Which of 10 films that contain arsenic has a net spin moment per atom of 0.75 μB, within 0.03 μB? The net spin moment per atom is calculated for one candidate at a time, with PBE in the unnamed code.

From earlier calculations, we already have the density of states near the Fermi level for each candidate:

| candidate | crystal structure | film | DOS within 0.2 eV of the Fermi level (states/eV per atom) |
|---|---|---|---|
| FeMoAs2(100) | Pmn2_1 | 10.0 Å | 0.725 |
| KFe2As2(101) | I4/mmm | 3.6 Å | 0.663 |
| TiMnSbAs(11-20) | P3m1 | 3.7 Å | 0.486 |
| AlFe6AsN2(100) | I-42m | 10.4 Å | 0.869 |
| Mn2AlAs(100) | P2_1 | 4.7 Å | 0.584 |
| Mn4Al2SbAs(100) | – | 10 Å, As at the surface | 0.654 |
| HfCo2Ni2As2(001) | – | 8 Å, Co at the surface | 1.035 |
| Y5Mn5Al3As2(100) | – | 10 Å, As at the surface | 1.028 |
| MnCuAs(010) | Pnma | 7.4 Å | 0.618 |
| HfFe2Ni2As2(001) | – | 8 Å, Fe at the surface | 1.012 |

For films that contain arsenic, earlier results help. When the density of states near the Fermi level is higher, the net spin moment per atom is mostly smaller. The choice follows this trend. First up: KFe2As2(101), with a net spin moment per atom of 0.87 μB. Above target, so the search turns to a higher density of states near the Fermi level. AlFe6AsN2(100) has 0.869 states/eV per atom and gives 0.76 μB. That is close enough to 0.75 μB. The search ends after two runs.